**Screening films that contain nickel for a target maximum atomic spin moment**

The task is to find, among 12 films that contain nickel, one with a maximum atomic spin moment of 3.581 μB to within 0.090 μB. I run PBEsol in VASP for one candidate after another. The density of states near the Fermi level of each candidate is known from earlier calculations and is listed below.

```
candidate          crystal structure                     film  DOS within 0.2 eV of the Fermi level (states/eV per atom)
Ni2CuPd(001)                       –   9 Å, Cu at the surface                                                      1.471
VNi2RuSi4(110)                     –    8 Å, V at the surface                                                      0.493
CoNiPt2(110)                    Pmmm                    6.4 Å                                                      1.314
Fe3Co4Ni6Pt2(100)                  –  11 Å, Pt at the surface                                                      1.178
Ni5Pt(100)                      C2/m                   18.4 Å                                                      1.674
Ni6PdPt(110)                       –   8 Å, Pt at the surface                                                      1.750
Fe3CoNiPt(110)                  P4mm                    7.5 Å                                                      0.957
CoNi4(001)                      C2/m                   10.5 Å                                                      1.508
Co3Ni2Pt(001)               I4_1/amd                   21.0 Å                                                      1.223
Ni2Cu2Rh(001)                      –  12 Å, Rh at the surface                                                      1.223
CoNi2Cu2(110)                 I4/mmm                    7.0 Å                                                      0.960
MnFeNi3(100)                       –   7 Å, Mn at the surface                                                      0.930
```

In earlier results for films that contain nickel, the maximum atomic spin moment mostly went down when the density of states near the Fermi level went up. This guides the search.

First I calculate Ni2CuPd(001) and get 0.617 μB. The result is below the target. Next is MnFeNi3(100), with a lower density of states near the Fermi level of 0.930 states/eV per atom, which gives 3.574 μB. That matches the target of 3.581 μB within the tolerance, and I stop after two runs.